## Solution: choosing the biaxial strain in the (001) plane that gives In5SbAs2P2 (Imm2) its wanted volume per atom

The task is to find the biaxial strain in the (001) plane at which In5SbAs2P2 (Imm2) has a volume per atom of 27.9 Å³, within 0.1 Å³. The runs use GFN1-xTB in tblite 0.8.0. The setting must be one of -3, -1.5, 0, +1.5 and +3 %, as no other runs are possible.

A first calculation at +1.5 % yields 28.7 Å³. Next step: -1.5 %, chosen because the value is too high and stretching a crystal usually gives it more volume. This run gives 28.2 Å³. By a linear estimate from the last two runs, the target lies near -3.3 %. The closest setting available, -3 %, gives 27.9 Å³. Since this lies within the tolerance of the target value, no further runs are needed.